We sought the volume per atom at which the pressure of Ru (Pm-3m) reaches -4 GPa within 1 GPa, using RPBE calculations in VASP 6.6.1. Calculations are available only at the following settings: 16.129, 16.774, 17.419 and 18.064 Å³.

The first setting, 18.064 Å³, gives a value of -18 GPa. It is known that a smaller volume means a higher pressure. As the value so far was too low, the search moved to 16.774 Å³, where the result was -7 GPa. From a linear estimate based on the last two runs, the target should be reached near 16.42 Å³. The run at 16.129 Å³, the nearest available setting, gives 0 GPa. Neither 16.129 Å³ nor 16.774 Å³, although adjacent and bracketing the target of -4 GPa, yields a result within the tolerance. The closest is obtained with 16.774 Å³, at -7 GPa. A linear estimate between the two results gives about 16.50 Å³ for the point at which the target would be met.